Searching among crystals that contain arsenic for a chosen effective electron mass

We search 10 crystals that contain arsenic for one with an effective electron mass of 0.252 mₑ, give or take 0.010 mₑ, running r2SCAN+D4 in the unnamed code for one candidate at a time.

Below, the table gives each candidate with its minimum direct gap from earlier calculations.

| candidate | structure | minimum direct gap (eV) |
|---|---|---|
| GaAlAs2 | P-4m2 | 1.607 |
| AgBiAsI | R3m | 1.248 |
| CaMg2As2 | P-3m1 | 2.387 |
| Al2AsP | R3m | 2.620 |
| Al4AsP3 | Amm2 | 1.777 |
| Al2Ga3As4P | R3m | 1.448 |
| Al4GaAsP4 | R3m | 2.313 |
| Ga2AgAsSe2 | I-4m2 | 0.399 |
| AsH4F | P6_3mc | 5.649 |
| In3AsP2 | I-4m2 | 0.739 |

Among crystals that contain arsenic, a larger minimum direct gap mostly goes with a larger effective electron mass, according to earlier results. The search uses this to pick candidates.

The calculation for Al2AsP, our first pick, gives 0.320 mₑ. Above target, so a smaller minimum direct gap is next: Al4AsP3 (1.777 eV) gives 0.305 mₑ. That is too high, so we move to a crystal with a smaller minimum direct gap: AgBiAsI, at 1.248 eV. It gives 0.251 mₑ. The result meets the target of 0.252 mₑ, so this crystal is the answer.